### Candidates from crystals of space group P3m1 that contain arsenic for a required Debye temperature

Search over 10 crystals of space group P3m1 that contain arsenic for a Debye temperature of 300 K, to within 6 K. Calculations: PBEsol in VASP 6.6.1, one crystal at a time. Candidates with their known mean atomic mass:

```
candidate    mean atomic mass (u)
CaAlAs                         47
AlIn2SbAs2                     88
Al3Ga3Sb5As                    81
Al2BAs2P                       41
Al5BAs6                        50
AlGa2As2P                      58
AlIn3SbAs3                     90
In6Sb3As2P                    103
AlIn2As3                       80
GaInAs2                        84
```

Guide for the search: among crystals of space group P3m1 that contain arsenic, the mean atomic mass and the Debye temperature have mostly moved in opposite directions in earlier results, a higher mean atomic mass going with a lower Debye temperature. Began with GaInAs2 and got 269 K. Result below target. Next candidate AlIn2As3, whose mean atomic mass of 80 u is lower. It gives 272 K. The last two results, joined by a straight line, meet the target at a mean atomic mass of about 43 u. Of the remaining crystals, Al2BAs2P (41 u) is closest. It gives 470 K. The value is too high, so the next pick has a higher mean atomic mass. AlGa2As2P, with 58 u, gives 376 K. No crystal found. From what has been calculated, and from the rule the search followed, a suitable crystal ought to have a mean atomic mass somewhere between 58 u and 80 u. None of the candidates not yet tried sits in that interval. The nearest value obtained was that of AlIn2As3, 272 K.